**Tuning the in-plane stress of NbReMo2S8 (Imm2) by biaxial strain in the (010) plane**

I sought the biaxial strain in the (010) plane at which the in-plane stress of NbReMo2S8 (Imm2) comes to -1.958 GPa with a tolerance of 0.400 GPa, running PBE+D3(BJ) calculations in VASP at several settings. The available data are limited to the settings -1.5, -0.75, +0.75 and +1.5 %.

I started the search at +0.75 %, where the value comes out as 2.032 GPa. It is known that more stretching needs more tensile stress. With the current value too high, this points me towards -0.75 %, where the result is -2.148 GPa. That is close enough to -1.958 GPa, and the search is complete. Interpolation between the calculated points places exactly -1.958 GPa at approximately -0.682 %.